We ask at which pressure the volume per atom of CoNi6Pd (R-3m) reaches 11.3 Å³, within 0.1 Å³. We answer this with EAM calculations in LAMMPS 22 Jul 2025. Calculations are available only at 0, 5, 10 and 20 GPa.

At 0 GPa, the first calculation yields 11.7 Å³.

The current result is too high. It is known that pressure lowers the volume per atom. This points to 5 GPa, which yields 11.3 Å³. The search is complete after two runs, as this result lies within the tolerance.